The question was which of 16 crystals that contain boron would reach a Debye temperature of 725.38 K, to within 20.00 K. To answer it, the Debye temperature was calculated for one candidate after another with PET-OMAD-S, using UPET.

The following table lists the candidates with their mean atomic mass, which did not need to be calculated.

| candidate | structure | mean atomic mass (u) |
|---|---|---|
| Ta2NbB6 | R-3m | 57.7 |
| AlBPN | R3m | 20.7 |
| InBO3 | R-3c | 34.7 |
| Al2InBSb2As2 | Amm2 | 71.6 |
| Al2BAs2P | Imm2 | 40.9 |
| InB5Sb5As | Cm | 71.0 |
| TiTa2B6 | R-3m | 52.7 |
| NiB | Cmcm | 34.8 |
| InBSbN | P3m1 | 65.3 |
| GaIn4BAs6 | Cm | 82.4 |
| HfVB4 | Immm | 45.4 |
| Sc3AlBN5 | Cm | 24.3 |
| HfTiB4 | Pmmm | 44.9 |
| ScZrBC2 | Cmcm | 34.2 |
| Zr2TaB6 | R-3m | 47.6 |
| AlGaBN3 | P3m1 | 24.9 |

Among crystals that contain boron, a higher mean atomic mass had mostly come with a lower Debye temperature in earlier results, so this trend was followed when picking candidates. For the first candidate, Al2InBSb2As2, the Debye temperature was 285.81 K. To bring the value up, a candidate with a lower mean atomic mass was needed. The choice was ScZrBC2, at 34.2 u, and its result was 616.76 K. The last two results, joined by a straight line, pointed to a mean atomic mass of about 21.9 u. The next candidate was therefore AlBPN, with 20.7 u, and it gave 850.85 K. From a straight line through the last two results, the target corresponded to a mean atomic mass of about 27.9 u. Among the candidates left, AlGaBN3 was nearest at 24.9 u. Its result was 741.29 K. Since this was close enough to 725.38 K, this crystal was the one looked for and the search ended after four runs.